# Finding a crystal with a given band gap among crystals that contain cadmium

Among 16 crystals that contain cadmium, the one with a band gap of 1.199 eV is to be found, to within 0.090 eV. The candidates are calculated one at a time in SIESTA 5.4.2 with LDA. The crystal structures used here had been relaxed beforehand with a different method, r2SCAN.

Before the search is started, the mean atomic mass is known for every candidate, as shown below.

\begin{tabular}{lrr}
\hline
candidate & structure & mean atomic mass (u) \\
\hline
Zn5CdW2N8 & P1 & 57.44 \\
ZnCdTeSe & R3m & 96.09 \\
Al3GaCd2Se8 & C2 & 71.95 \\
Cd4Hg2TeSe5 & P3m1 & 114.44 \\
Cd3Bi2 & Pn-3m & 151.04 \\
Cd3WN4 & Pmn2\_1 & 72.14 \\
MgCdSi2As2P2 & C2 & 50.58 \\
CdPbTeS & R3m & 119.82 \\
CdRh2O4 & spinel & 54.60 \\
ZnCd2Hg3Te6 & P3m1 & 138.13 \\
Cd3Ag2Au3Pd4 & P-3m1 & 130.80 \\
Mg3Cd3Te4S2 & Pm & 82.06 \\
CdGeAs2 & I-42d & 83.72 \\
CaCd2C3N6 & C2/m & 32.08 \\
Zn2Cd4Te5Se & Pmm2 & 108.11 \\
ZnCd3HgSe5 & Cm & 99.81 \\
\hline
\end{tabular}

The choice of candidates can be guided by earlier results for crystals that contain cadmium. In those, the band gap was mostly smaller when the mean atomic mass was higher.

The search is started with MgCdSi2As2P2. Its band gap comes out as 1.357 eV. A higher mean atomic mass should bring the value down, so Zn5CdW2N8 is chosen, with 57.44 u. Its result is 2.374 eV. The rule of thumb does not hold for Zn5CdW2N8: its result has moved away from the target. Other factors besides mean atomic mass must play a part, and the search is continued. A higher mean atomic mass should bring the value down, so Zn2Cd4Te5Se is chosen, with 108.11 u. Its result is 0.537 eV. If a straight line is drawn through the last two results, the target is expected at a mean atomic mass of about 89.85 u. The closest candidate left is CdGeAs2 (83.72 u), for which 0.000 eV is obtained. The result for CdGeAs2 has moved away from the target, against the rule of thumb. So mean atomic mass is not all that counts, and the search is continued. A lower mean atomic mass should bring the value up, so Al3GaCd2Se8 is chosen, with 71.95 u. Its result is 1.728 eV. A linear estimate from the last two results gives a mean atomic mass of about 75.55 u for the target. Among those left, Cd3WN4 is nearest with 72.14 u. It gives 1.242 eV. This crystal is therefore the one that was looked for, and the search is complete.